Calculations with PET-OMat-S, performed in UPET 0.3.1, are used to determine the share of As replaced by P at which Al2SbAs (R3m) attains a volume per atom of 25.2 Å³, to within 0.1 Å³. The set of settings at which calculations were possible is limited to 0, 33.3, 66.7 and 100 %.

A first run is made at 33.3 %, giving 26.3 Å³. As the value is too high and the direction of change is not yet known, a further calculation is performed at 100 %. It gives 25.3 Å³. This lies within the tolerance around the target of 25.2 Å³, and the search ends after two runs.